### Screening crystals that contain platinum for mean nearest-neighbour distance

Among 14 crystals that contain platinum, which has a mean nearest-neighbour distance of 2.575 Å, within 0.020 Å? We calculate the mean nearest-neighbour distance for one candidate after another with r2SCAN in VASP. The table lists the known mean atomic mass of every candidate.

| candidate | structure | mean atomic mass (u) |
|---|---|---|
| AuPt3 | Cu3Au type | 195.55 |
| YPt3 | Cu3Au type | 168.54 |
| PtPb | P6/mmm | 201.14 |
| Al2Pt | antifluorite | 83.01 |
| CsRb3Pt2Cl12 | P-4m2 | 66.94 |
| TiFeNiPt | P4mm | 89.37 |
| AlPtMo6 | P-4m2 | 99.72 |
| ZrPtSn2Te8 | C2/m | 128.71 |
| Al3NiCuPt | P4mm | 66.38 |
| Ba3PtO4 | I4/mmm | 83.88 |
| PtSi2 | Pnnm | 83.75 |
| PtIrW2 | Pmm2 | 188.75 |
| PtSnSe4 | P2/m | 104.95 |
| Ti4Ni4PtSi2Ge | Pm | 62.51 |

Among crystals that contain platinum, a higher mean atomic mass mostly goes with a larger mean nearest-neighbour distance, according to earlier results. The search uses this rule.

1. The first candidate is AlPtMo6. Its mean nearest-neighbour distance comes out as 2.540 Å.
2. This is too low, so a crystal with a higher mean atomic mass is tried next: ZrPtSn2Te8, whose mean atomic mass is 128.71 u. It gives 2.807 Å.
3. A linear estimate based on the last two runs points to a mean atomic mass of about 103.52 u. PtSnSe4, at 104.95 u, is the nearest remaining choice and gives 2.578 Å.

Since this agrees with the target 2.575 Å, the crystal sought has been found.